### Which of the crystals that contain selenium has the effective hole mass we want

We look for a crystal with an effective hole mass of 0.383 mₑ, within 0.020 mₑ, among 9 crystals that contain selenium, calculating one candidate after another with LDA in CP2K.

Previous calculations supply the band gap of all the candidates, gathered in the table below.

```
candidate  structure  band gap (eV)
GaInSe2        P-3m1          0.341
Zn4Te3Se        P4mm          0.592
In4Se3S           Cm          0.329
KInSe2        I4/mcm          1.617
Ga4Se3S           Cm          0.904
Al4Se3S           Cm          1.076
MgCdSeS           Cm          1.354
Ga4SeS3           Cm          1.195
Na2MgSe2        Ibam          1.921
```

Previous results for crystals that contain selenium suggest a useful rule: where the band gap is larger, the effective hole mass is mostly larger too. The search makes use of this.

The search opens with Ga4Se3S, and the result is 0.241 mₑ. The result falls short, pointing to a crystal with a larger band gap. We take MgCdSeS, at 1.354 eV, and obtain 0.373 mₑ. This is the crystal being sought, so the search ends here.